Which share of Si replaced by Ge brings the Young's modulus of Si (diamond) to 97.5 GPa, within 1.0 GPa? Calculations with PET-OMAD-S in UPET can answer this. It should be said that the calculations are restricted to 0, 25, 50, 87.5 and 100 %.

At 25 %, the calculation gives 120.8 GPa. The value is above the target. Since one point does not indicate the direction, I tried 50 % next, which gave 116.0 GPa. Going further in the same direction, at 87.5 %, the result was 101.8 GPa. A straight line through the last two runs reaches the target at about 99 %. The nearest available setting is 100 %, which gave 98.0 GPa. That is close enough to the target of 97.5 GPa, and the search concludes after four runs.